### Volume per atom of MgGeN2 (Pna2_1) versus biaxial strain in the (001) plane: search for a target value

Runs with PBE+D3(BJ) in SIESTA determine at which biaxial strain in the (001) plane the volume per atom of MgGeN2 (Pna2_1) comes to 11.79 Å³, within 0.03 Å³. Calculations are available only at -3, -2, -1 and 0 %.

The run at 0 % comes first and gives 12.03 Å³. The result so far is too high. The search continues on the side indicated by the fact that stretching a crystal usually gives it more volume, with -1 % giving 11.86 Å³.

The change went the right way but fell short, so the next run is at -3 %, giving 11.53 Å³. The target lies between the results at -3 % and -1 %, so -2 % is tried next. It gives 11.70 Å³. With the target of 11.79 Å³ falling between the results for the neighbouring settings -2 % and -1 %, and neither within tolerance, the search ends without a match. The best available setting is -1 %, giving 11.86 Å³. The target would be reached at about -1.4 % on a straight line between the two.